The aim of this series is to determine at which strain along [1-100] under uniaxial stress the minimum direct gap of Li2TaNbO6 (R3) reaches 3.49 eV, within 0.01 eV. Calculations with PBE in CP2K are used to answer this. The geometries were not relaxed in the present calculations. They had been relaxed earlier with PBEsol. Only the settings 0, +0.8, +1.6 and +2.4 % are open to calculation in the present work.

The initial run was made at +2.4 % and produced 3.45 eV. The starting setting was the most extreme one available. Its value fell short of the target. Settings on the far side do not exist, so the search moved the other way. With +0.8 %, the value is 3.53 eV. A linear estimate from the last two results places the target at about +1.60 %. The run was made at +1.6 %, the closest setting available, and yielded 3.49 eV. This lies within the tolerance of the target, and the search is concluded after three runs.